For CoCu6Ag (P4/mmm), which biaxial strain in the (001) plane brings the volume per atom to 12.552 Å³, give or take 0.010 Å³? We find out by running EAM in LAMMPS. In this set of calculations, runs are possible at -3, -2, -1 and 0 % and nowhere in between.

At 0 %, the first result is 12.624 Å³.

We are too high at the moment. Recall that stretching a crystal usually gives it more volume. Following that, we try -1 % next, which gives 12.551 Å³. This is within the tolerance, and no further runs are needed.